Among 11 crystals that contain oxygen, we looked for one with a density of 5.345 g/cm³, within 0.200 g/cm³. The density was calculated with r2SCAN in VASP 6.6.1, candidate by candidate. Each candidate came with a known mean atomic mass, shown below.

```
candidate          structure  mean atomic mass (u)
TaBiO4                 P-4m2                 75.65
BaSrNb2O6              Fm-3m                 50.68
KScTi2O6                Pmm2                 27.58
Zr2SiGeO8               C2/m                 34.26
CeGaO3      cubic perovskite                 51.57
Al4CO4                Cmc2_1                 20.44
BaSrHfTiO6            P4/mmm                 54.73
Ti2NbVO8                Cmm2                 30.63
Mg2ZnO3                 C2/m                 27.00
BaSrPb2O6               Imm2                 73.53
BaCaZr2O6              Fm-3m                 45.59
```

We relied on a trend seen in crystals that contain oxygen. Where the mean atomic mass was higher, the density was mostly higher too. The next candidate was picked on that basis. The search began with BaSrPb2O6, which gave 7.929 g/cm³. Too high. The next candidate needed a lower mean atomic mass. BaSrNb2O6 had 50.68 u and gave 6.241 g/cm³. Fitting a straight line to the last two results gave a mean atomic mass of about 38.55 u. The next run was on Zr2SiGeO8, with 34.26 u. The value was 5.309 g/cm³. This was the one. It met the target of 5.345 g/cm³, and the search ended after three runs.